Which of the crystals with the half-Heusler structure has the wanted minimum optical phonon frequency

The question is which of 12 crystals with the half-Heusler structure has a minimum optical phonon frequency of 175.7 cm⁻¹, within 5.0 cm⁻¹. The minimum optical phonon frequency is calculated for one candidate at a time, with LDA in Quantum ESPRESSO. The mean nearest-neighbour distance of every candidate is known from earlier calculations. It is shown below.

\begin{tabular}{lr}
\hline
candidate & mean nearest-neighbour distance (Å) \\
\hline
HfPtGe & 2.63 \\
TiPtGe & 2.54 \\
ZrPtGe & 2.64 \\
TiPdGe & 2.53 \\
NbCoSb & 2.54 \\
AlAgGe & 2.62 \\
CoPtSi & 2.34 \\
CaHF & 2.30 \\
HfCoBi & 2.62 \\
MgHF & 2.08 \\
HfNiSn & 2.60 \\
AlCuIr & 2.42 \\
\hline
\end{tabular}

Earlier results for crystals with the half-Heusler structure help here. In them, mean nearest-neighbour distance and minimum optical phonon frequency mostly move in opposite directions. The choice of candidate follows from this.

1. The search begins with MgHF, which gives 292.3 cm⁻¹.
2. Since the result is too high, the next candidate has a larger mean nearest-neighbour distance. It is TiPtGe, whose mean nearest-neighbour distance is 2.54 Å. The calculation gives 203.6 cm⁻¹.
3. This result is too high. A crystal with a larger mean nearest-neighbour distance is tried next. That is HfPtGe, with a mean nearest-neighbour distance of 2.63 Å. It gives 177.1 cm⁻¹.

The value meets the target of 175.7 cm⁻¹. The search ends with this crystal.